For ZrHfAl4C5 (R3m), the biaxial strain in the (0001) plane giving a mean nearest-neighbour distance of 2.0623 Å, within 0.0020 Å, is located through PET-MAD-S 1.6 calculations in UPET. Only the following settings are available for runs: -3, -2, -1 and 0 %.

Starting at 0 % gives 2.0848 Å.
Stretching a crystal usually moves its atoms apart. As the value is too high, -2 % is the next setting to try. It gives 2.0612 Å.
That meets the target within the tolerance. The search stops here after two runs.